This section searches 13 films with (11-20) faces for a surface energy of 1.8 J/m², with a tolerance of 0.1 J/m². We compute the surface energy of one candidate after another with PET-OMat-S in UPET.

The starting point is the mean nearest-neighbour distance of each candidate, which earlier calculations supply as follows.

| candidate | crystal structure | film | mean nearest-neighbour distance (Å) |
|---|---|---|---|
| ZnBeS2(11-20) | R3m | 9.0 Å | 2.1333 |
| Zn2SeS(11-20) | R3m | 3.9 Å | 2.3100 |
| NiCuSb2(11-20) | P-3m1 | 4.0 Å | 2.4947 |
| BaNiO3(11-20) | P6_3mc | 5.6 Å | 2.0183 |
| ScGaN2(11-20) | P3m1 | 10.1 Å | 1.9633 |
| InAgSe2(11-20) | P3m1 | 8.6 Å | 2.5838 |
| NbWCN(11-20) | P3m1 | 8.7 Å | 2.1210 |
| HgCdSe2(11-20) | P3m1 | 8.8 Å | 2.6385 |
| CrN(11-20) | WC type | 7.9 Å | 1.9595 |
| CrCdSe2(11-20) | R3m | 4.2 Å | 2.5189 |
| Pb2TeSe(11-20) | R-3m | 4.4 Å | 2.9160 |
| Ni2Pd(11-20) | P-3m1 | 5.3 Å | 2.4381 |
| MnFeSe2(11-20) | P-3m1 | 7.6 Å | 2.4313 |

The choice of the next candidate follows a trend seen in earlier results for films with (11-20) faces: a larger mean nearest-neighbour distance mostly comes with a lower surface energy.

The first candidate is Pb2TeSe(11-20), and its surface energy comes out as 0.2 J/m².

We are below the target and move to Ni2Pd(11-20), whose mean nearest-neighbour distance of 2.4381 Å is smaller. This gives 1.9 J/m².

This crystal matches the target 1.8 J/m² and ends the search after two runs.